# Finding the biaxial strain in the (100) plane at which WMo (Cmmm) reaches a given density

The problem is to find the biaxial strain in the (100) plane at which the density of WMo (Cmmm) reaches 14.300 g/cm³, within 0.040 g/cm³. Calculations with EAM in LAMMPS are used to answer it. Runs may be carried out at -2, -1, 0, +1 and +2 %, and at no other settings.

At 0 %, the initial run gives 14.661 g/cm³. We know from physics that stretching a crystal usually lowers its density. With the present value too high, the appropriate next setting is +1 %, and the calculation there gives 14.483 g/cm³. A straight line through the last two runs reaches the target at about +2.0 %. The nearest available setting is +2 %, which gives 14.305 g/cm³. The result is within the tolerance, so the target of 14.300 g/cm³ is met and no further runs are needed.

The following table gathers the runs just described, arranged in the order in which they were performed.

| strain (%) | density (g/cm³) |
|---|---|
| 0 | 14.661 |
| 1 | 14.483 |
| 2 | 14.305 |